This memo describes a search among 14 crystals of four elements for a crystal whose Young's modulus is 41.3 GPa, within 3.0 GPa. Each candidate is calculated in turn with LDA in CP2K 2026.2. For each candidate, the volume per atom has been calculated before. These values are collected in the table below.

```
candidate     structure  volume per atom (Å³)
Ga4TeSe2S           R3m                24.160
InBiSb2Te6          R3m                31.305
Al2InSbAs2         P3m1                25.912
ZnHgSeS             R3m                23.196
Zn2GePbP4           I-4                20.819
SnSb2Te2Se2         R3m                28.215
AlGaAsP      I2_12_12_1                21.030
AlGa2InSb4           Pm                29.312
CdHgSeS             R3m                26.129
Ga2InBi2P         I-4m2                28.375
Cs2AlInCl6        Fm-3m                28.139
Zn5TeSe2S2        I-4m2                21.539
Cs2CdS2O6          R-3m                16.699
Mg2TiSiO6            R3                 9.314
```

For crystals of four elements, earlier results indicate that the Young's modulus is mostly lower where the volume per atom is larger. The choice of candidates follows this trend.

The first candidate is AlGa2InSb4, and its Young's modulus comes out at 76.6 GPa. Since the value is too high, the next choice is InBiSb2Te6, with a larger volume per atom of 31.305 Å³. The result is 41.5 GPa. This crystal meets the requirement, and the search ends here.